The aim is a transverse strain of −0.245 % (tolerance 0.030 %) for TaNbCN (P3m1), to be reached by adjusting the strain along [0001] under uniaxial stress. All runs are carried out with GPAW at the r2SCAN level. Calculations are available only at the settings -2.4, -1.2, +1.2 and +2.4 %.

At −2.4 %, a value of 0.384 % is obtained. Because a crystal that is stretched in one direction usually shrinks across it, a value that is too high indicates on which side the search should continue. Accordingly, +1.2 % is tried next, and −0.168 % is obtained.

The last step went in the right direction but not far enough, so +2.4 % is tried next. It gives −0.336 %. A setting that meets the tolerance is not found. The target, −0.245 %, is bracketed by the results for the neighbouring settings +1.2 % and +2.4 %. The closer of these is +1.2 %, which gives −0.168 %. An estimate of about +1.7 % for the setting that would reach the target is obtained by linear interpolation.